At which biaxial strain in the (0001) plane does the effective hole mass of Ca3BBr3N2 (R32) reach 2.808 mₑ, give or take 0.030 mₑ? Calculations with PBEsol in VASP 6.6.1 can answer that. Runs are possible at 0, +1, +2 and +3 %, and at no other settings.

At 0 %, the first calculation comes out at 2.663 mₑ. The opening run sat at one end of the range of settings, and its value was too low. With only one direction left to explore, we move to +1 %, which produces 2.800 mₑ. So +1 % is the answer, giving 2.800 mₑ against a target of 2.808 mₑ. It took two runs in all.